This part concerns Ga2O3 (R-3). Using SevenNet-0 calculations in SevenNet, I search for the strain along [0001] under uniaxial stress at which its transverse strain is 0.40 %, give or take 0.04 %. Runs are possible only at -2.4, -1.2, +1.2 and +2.4 %, so the answer has to come from these settings.

My first calculation was at −1.2 %. The result is 0.20 %. The value so far was too low. Since a crystal that is stretched in one direction usually shrinks across it, I moved to −2.4 %, on the side this points to, and obtained 0.41 %. This is within the tolerance, so I stopped the search after two runs.